## Finding a chosen Debye temperature among crystals that contain lithium

The target is a Debye temperature of 365 K, within 9 K. There are 10 crystals that contain lithium to choose from. Candidates are calculated one by one, using PBE in VASP. For each candidate, the mean atomic mass is known in advance. It is shown below.

| candidate | structure | mean atomic mass (u) |
|---|---|---|
| CaLiInF6 | P-31c | 30.6 |
| LiMgPd2 | Heusler | 61.0 |
| Na2LiAlF6 | Fm-3m | 19.4 |
| LiAg3Cl4 | P-43m | 59.0 |
| Li3LaBiP | P3m1 | 66.6 |
| Li2TaAsO6 | P4/m | 36.6 |
| Li4FeF7 | F-43m | 18.0 |
| LiScBi2O7 | C2 | 52.9 |
| Li4Zn3CdP4 | P-43m | 38.4 |
| Li2MnCoP2 | P-4m2 | 31.6 |

Among crystals that contain lithium, a higher mean atomic mass mostly goes with a lower Debye temperature. Earlier results show this. We use it to pick the next candidate. First comes LiAg3Cl4. Its result is 123 K. Too low. The next candidate needs a lower mean atomic mass. That is CaLiInF6, at 30.6 u. Its result is 367 K. This is the crystal we were looking for.